Using PBEsol in VASP, candidates from 10 crystals of space group Cmmm are calculated one after another to find a Young's modulus of 324.0 GPa, within 9.0 GPa.

From earlier calculations, the mean nearest-neighbour distances of the candidates are as follows.

```
candidate   mean nearest-neighbour distance (Å)
SrCaZr2O6                                2.1710
ScPO4                                    1.7645
RuWO4                                    1.9590
MgFeF4                                   1.9939
SnTeO4                                   2.0981
Al3Ga                                    2.8359
Al3PtRu2                                 2.5645
TiAl3                                    2.7309
Mg7ZnSe8                                 2.6921
SrCaCu4Si4                               2.5349
```

Earlier results for crystals of space group Cmmm show that those with a larger mean nearest-neighbour distance mostly have a lower Young's modulus, and this guides the choice.

Starting with Mg7ZnSe8, the calculation gives 106.6 GPa. With the result too low, ScPO4 is chosen for its smaller mean nearest-neighbour distance of 1.7645 Å. It yields 320.9 GPa. This crystal is the one the search was looking for, found after two runs.